At what biaxial strain in the (110) plane does CsRb2ScF6 (I4/m) reach a density of 3.75 g/cm³, within 0.01 g/cm³? I worked it out with PET-MAD-S 1.6+D3(BJ) calculations in UPET. My runs are limited to -2.4, -1.2, 0, +1.2 and +2.4 %, with nothing in between.

First I tried 0 %. That gives 3.84 g/cm³.

The result so far is too high, and stretching a crystal usually lowers its density. That points to +2.4 %, and the run there gave 3.75 g/cm³.

That falls inside the tolerance, and the search took two runs in total.